At which biaxial strain in the (0001) plane does the mean nearest-neighbour distance of CdS (wurtzite) reach 2.5121 Å, within 0.0020 Å? We answered this with calculations using PBEsol in VASP. The available runs are restricted to -1.2, 0, +1.2 and +2.4 %, and intermediate settings were not computed.

A first calculation at 0 % yields 2.5248 Å.

It is known that stretching a crystal usually moves its atoms apart. As the value so far is too high, the search turned to −1.2 %, where the result was 2.5135 Å.

The target, 2.5121 Å, is thus reached within the tolerance after two runs, and the search ends.